Using LDA in CP2K 2026.2, I searched for the biaxial strain in the (100) plane that brings the mean nearest-neighbour distance of Mg3CdF8 (Cmmm) to 2.020 Å, within 0.002 Å. The settings are limited to -1.5, 0, +1.5 and +3 %, so any run has to use one of them.

The search began at 0 %, with a result of 1.999 Å. At this point the result was too low. It is known that stretching a crystal usually moves its atoms apart, and that told me which side to search on. The next setting was +1.5 %, with a result of 2.009 Å.

A straight line through the last two runs reaches the target at about +3.2 %. The nearest setting available is +3 %, and it gave 2.019 Å. Since this lies within the tolerance, no further runs were needed. The search took three runs in total.